Among 9 crystals that contain boron, the aim was to find one with a band gap of 5.0 eV within 0.2 eV. The band gap was calculated for one candidate at a time with HSE06 in VASP 6.6.1. All crystal structures had been relaxed with PBEsol before these calculations. The search was guided by the known mean atomic mass of each candidate, given in the table below.

| candidate | structure | mean atomic mass (u) |
|---|---|---|
| Al3InB2N6 | P1 | 25.12 |
| Ga3BSb2N2 | Pm | 61.44 |
| YSc3B4O12 | R32 | 22.95 |
| CuBO2 | P2_1/c | 26.59 |
| BAs | zinc blende | 42.87 |
| AlGaInBP4 | Cm | 43.28 |
| GaInBSb3 | P3m1 | 93.44 |
| GaBSbAs | P3m1 | 69.30 |
| PrSc3B4O12 | R32 | 25.55 |

Earlier results for crystals that contain boron showed that those with a higher mean atomic mass mostly had a smaller band gap. This guided the choice of candidates.

1. Starting with CuBO2, we obtained 3.1 eV.
2. The next candidate, YSc3B4O12, was chosen for its lower mean atomic mass of 22.95 u, because the previous value was too low. It gave 6.7 eV.
3. Since the value exceeded the target, the next candidate had a higher mean atomic mass. This was PrSc3B4O12 (25.55 u), which gave 5.1 eV.

With this result, the crystal that was looked for had been found.